In this exercise, we search 10 crystals that contain antimony for one with an effective hole mass of 0.71 mₑ, to within 0.03 mₑ. Each candidate is calculated separately with r2SCAN in the unnamed code.

We start from the minimum direct gap of each candidate, which earlier calculations provide. The values are collected below.

| candidate | minimum direct gap (eV) |
|---|---|
| Al2GaInSbP3 (P1) | 1.07 |
| Al5Sb2As3 (Imm2) | 1.06 |
| AlGa3Sb2As2 (Cmm2) | 0.50 |
| K2LiSbI6 (Fm-3m) | 2.44 |
| LaSbO4 (Pbcn) | 3.85 |
| B3SbAsP (P3m1) | 1.65 |
| Al2Ga3SbP4 (R3m) | 0.37 |
| BaSrCa2Sb2O (I4mm) | 1.00 |
| Al2GaInSbAs3 (P1) | 0.81 |
| Na4HgSb2 (R-3m) | 1.23 |

Earlier results for crystals that contain antimony show that those with a larger minimum direct gap mostly have a larger effective hole mass. We use this to guide the choice.

Our first run is for Al2GaInSbAs3, which gives 0.17 mₑ. The result is below the target. We therefore pick a crystal with a larger minimum direct gap, K2LiSbI6 (2.44 eV), and get 0.84 mₑ. We need a lower result, which points to a smaller minimum direct gap. B3SbAsP, with 1.65 eV, gives 0.24 mₑ. The search ends here without a hit. The rule that guided it, combined with what we computed, points to a minimum direct gap somewhere from 1.65 eV to 2.44 eV. There is no untried candidate in that interval, so we stop. For the record, the closest result was the one for K2LiSbI6, at 0.84 mₑ.